At which pressure does the volume per atom of Sn3Se2S (P-3m1) come to 24.2 Å³, within 0.1 Å³? This is found out here by a series of calculations with PBEsol, carried out in GPAW. For this question, the settings at which runs can be carried out are 0, 1.5, 3 and 4.5 GPa, and no others.

The search is started at 0 GPa, where 25.3 Å³ is obtained.

The result obtained so far is too high. This can be corrected by using the fact that pressure lowers the volume per atom. On that basis 1.5 GPa is chosen, giving 24.7 Å³.

If a straight line is drawn through the last two results, the target is reached at about 2.7 GPa. The run is made at the nearest available setting, 3 GPa, and gives 24.1 Å³.

The required accuracy has been reached, and the search is finished with three runs.